The question is at which shear strain between [100] and [001] the maximum zone-centre phonon frequency without LO shift of NbAs (I4_1md) reaches 276 cm⁻¹. A tolerance of 1 cm⁻¹ is allowed. Calculations with PBEsol in VASP answer it. The available settings are 0, +1.8, +3.6 and +5.4 %. No others can be used.

We start at +3.6 %. The result is 279 cm⁻¹. Too high. A single run cannot show the direction. The next run is at +1.8 %. It yields 274 cm⁻¹. The search ends without a match. Neighbouring settings +1.8 % and +3.6 % bracket the target 276 cm⁻¹. Both results lie outside the tolerance. Setting +1.8 % comes closest, with 274 cm⁻¹. Interpolating between the two gives about +2.5 %.